Here we have 12 crystals that contain zirconium, and we look for one with a formation energy of −0.5987 eV/atom, within 0.1000 eV/atom. The formation energy is calculated for one candidate at a time with AM05 in SIESTA 5.4.2.

Here is the volume per atom for each candidate, as found in earlier calculations:

| candidate | structure | volume per atom (Å³) |
|---|---|---|
| ZrHfO4 | P2_1 | 11.13 |
| ZrHf2SiO8 | Pmmm | 11.49 |
| Zr3Al | P6_3/mmc | 20.49 |
| ZrAlAu | Imma | 17.72 |
| ZrNF | half-Heusler | 11.52 |
| ZrAlCu | Imma | 15.86 |
| ZrO2 | P4_2/nmc | 11.18 |
| Sr2ZrNbS2O4 | I4/m | 16.51 |
| Ba2ZrTiO6 | Fm-3m | 13.59 |
| ZrHf | WC type | 22.12 |
| ZrO2 | P2_1/c | 11.71 |
| Zr4CN3 | Pm-3m | 12.06 |

For crystals that contain zirconium, a larger volume per atom mostly goes with a higher formation energy, as earlier results show. That helps us decide which candidate to try.

First we calculate ZrHfO4 and get a formation energy of −3.5450 eV/atom. That is too low, so next we try a crystal with a larger volume per atom: Zr3Al, whose volume per atom is 20.49 Å³. It gives −0.2955 eV/atom. Since the result is too high, the next candidate should have a smaller volume per atom. We take ZrAlAu (17.72 Å³) and get −0.5978 eV/atom. This crystal matches the target of −0.5987 eV/atom, so we are done after three runs.